This search looks for the share of Al replaced by Ga at which the maximum zone-centre vibration frequency of BaAl2O4 (P6_322) comes to 927.8 cm⁻¹, within 8.0 cm⁻¹. Each run uses SevenNet-0+D3(BJ) in SevenNet 0.13.0. Only the values 25, 50, 75 and 100 % can be sampled in the calculations.

A first run at 100 % yields 836.6 cm⁻¹. Run one used the outermost setting, and the value came out too low. The remaining settings are all on one side. The search moved to 75 %. This run gave 890.8 cm⁻¹. A linear estimate from the last two runs puts the target near 58 %. The closest setting is 50 %. It gives 905.2 cm⁻¹. The last two runs, joined by a straight line, point to about 11 %. At 25 %, the nearest available setting, the result is 942.9 cm⁻¹. The results for 25 % and 50 % lie on either side of the target of 927.8 cm⁻¹. These settings are neighbours. Neither is within the tolerance, so no setting fits. The nearest result is 942.9 cm⁻¹, from 25 %. Between the two, a straight line reaches the target at about 35 %.